### Pressure needed for a given density in SiGeC (Ima2)

This search looks for the pressure at which the density of SiGeC (Ima2) comes to 4.82 g/cm³, to within 0.02 g/cm³. r2SCAN calculations, run in VASP 6.6.1. We can compute at 0, 3, 6 and 9 GPa, and at no setting in between.

The first calculation, at 0 GPa, returns 4.58 g/cm³. Current result: too low. Because pressure raises the density, 6 GPa is the setting to try next. The run gives 4.82 g/cm³. Close enough to the target of 4.82 g/cm³. Search finished.